This memo tracks a search over 11 crystals with the rock-salt structure. Target density of states near the Fermi level: 0.28 states/eV per atom, within 0.02 states/eV per atom. Runs use vdW-DF-C09 in SIESTA 5.4.2, one crystal at a time. Earlier calculations give the mean nearest-neighbour distance of each candidate:

```
candidate  mean nearest-neighbour distance (Å)
TiSi                                      2.53
SnSb                                      3.07
SnP                                       2.79
SnAs                                      2.89
InTe                                      3.11
TiC                                       2.15
GaSe                                      2.75
TiN                                       2.11
ScSe                                      2.71
GaBi                                      2.98
ScP                                       2.63
```

The choice follows a trend seen in earlier results. For crystals with the rock-salt structure, those with a larger mean nearest-neighbour distance mostly have a higher density of states near the Fermi level.

Run 1 is GaBi. The density of states near the Fermi level comes out at 0.58 states/eV per atom.

Too high. Next is a crystal with a smaller mean nearest-neighbour distance: TiC, at 2.15 Å. It gives 0.15 states/eV per atom.

Below target. Next candidate: TiSi, whose mean nearest-neighbour distance is larger at 2.53 Å. Result: 0.29 states/eV per atom.

This crystal fits the target 0.28 states/eV per atom. The search ends here, after three runs.